Tuning the density of AlGaPN (R3m) through the pressure

I looked for the pressure at which AlGaPN (R3m) has a density of 3.86 g/cm³, within 0.02 g/cm³. The runs used PBE in ABINIT. The calculations can only be done at 0, 2.5, 5 and 10 GPa, so those are the values to pick from.

The first run, at 0 GPa, gave 3.69 g/cm³.

The value so far is too low. We know that pressure raises the density. So I tried 5 GPa next. It gives 3.86 g/cm³. This lies within the tolerance of the target. The search took two runs.